The aim is to find the pressure that brings the lattice parameter a of LaAlO3 (R-3c) to 5.3039 Å, to within 0.0050 Å. Each run is a calculation with PBEsol in VASP 6.6.1. Calculations are available only at 0, 3, 6, 9 and 12 GPa.

Starting at 0 GPa, the result is 5.3528 Å.

The value found up to this point is too high. Pressure usually shortens the lattice parameters, so the search moves to 6 GPa, where the result is 5.3005 Å.

The result is within the tolerance, and with that the search is complete after two runs.

By interpolation between the runs, the setting for exactly 5.3039 Å is about 5.61 GPa.